### Screening crystals of space group I-42d by minimum direct gap

Of 13 crystals of space group I-42d, I want the one whose minimum direct gap is 1.536 eV, within 0.060 eV. Calculations with HSE06 in the unnamed code are done for one candidate at a time.

The formation energy of each candidate is known from earlier calculations and is listed below.

```
candidate,formation energy (eV/atom)
MgHgTe2,-0.652
GaAuS2,-0.455
ZnGeSb2,-0.068
SiPbP2,-0.026
AlAuS2,-0.712
InAuS2,-0.376
InAgSe2,-0.552
GePbP2,0.112
InAgS2,-0.565
CuBSe2,-0.240
InCuSe2,-0.596
MgSiAs2,-0.407
AlAuTe2,-0.406
```

The choice is guided by earlier results for crystals of space group I-42d. In these, crystals with a higher formation energy mostly have a smaller minimum direct gap. I start with ZnGeSb2, which gives 0.480 eV. Since the value is too low, a lower formation energy is needed. InAgSe2 has -0.552 eV/atom and gives 0.960 eV. Below target. The next choice is AlAuS2, with a lower formation energy of -0.712 eV/atom, giving 1.903 eV. A linear estimate from the last two results gives a formation energy of about -0.650 eV/atom. The closest remaining candidate is MgHgTe2 (-0.652 eV/atom). Its result is 1.576 eV. With this, the crystal that meets the target of 1.536 eV is found, and the search ends.